The strain normal to the plane of Si (diamond) should reach 0.392 %, within 0.070 %. The biaxial strain in the (110) plane needed for this is found by r2SCAN calculations in VASP. Only the settings -1.5, -0.75, +0.75 and +1.5 % are accessible to the calculations.

A first run at +1.5 % gives -0.662 %. Because a crystal that is stretched in a plane usually gets thinner across it, a value that is too low points to the next setting, -0.75 %. It gives 0.370 %. The result is within tolerance, which ends the search after two runs.